This section determines the biaxial strain in the (110) plane for which CdSe (zinc blende) attains a density of 5.632 g/cm³, to within 0.010 g/cm³, using HSE06 calculations in the unnamed plane-wave code. For this question, the available settings are -3, -2, -1 and 0 %. Runs at any setting in between cannot be made.

The search begins at -2 %, where the result is 5.597 g/cm³. So far the value is too low. Since stretching a crystal usually lowers its density, the next setting should lie on the side that corrects this, and -3 % was chosen. It gave 5.654 g/cm³. The search ends without a setting that meets the target of 5.632 g/cm³. It lies between the results of -3 % and -2 %, two neighbouring settings, and neither is close enough. The nearer one is -3 %, which gives 5.654 g/cm³. Joining the two results by a straight line, one would expect to reach the target at about -2.6 %.